What share of As replaced by P gives ZnGeAs2 (I-42d) a mean nearest-neighbour distance of 2.360 Å, within 0.006 Å? PET-OMat-S calculations in UPET provide the answer. Calculations are available only at 0, 25, 50, 75 and 100 %.

The first run, at 0 %, gives 2.482 Å.

At the first setting, which lies at one end of those available, the value is too high. It follows that the next candidate is 50 %. This run gives 2.404 Å.

A straight line through the last two runs reaches the target at about 78 %. The nearest available setting, 75 %, gives 2.377 Å.

The last two runs, joined by a straight line, point to about 91 %. At 100 %, the nearest available setting, the value is 2.362 Å.

The search therefore ends, since the result is within the tolerance.

The table below lists all runs in the order in which they were made.

```
share replaced (%)  mean nearest-neighbour distance (Å)
0                                                 2.482
50                                                2.404
75                                                2.377
100                                               2.362
```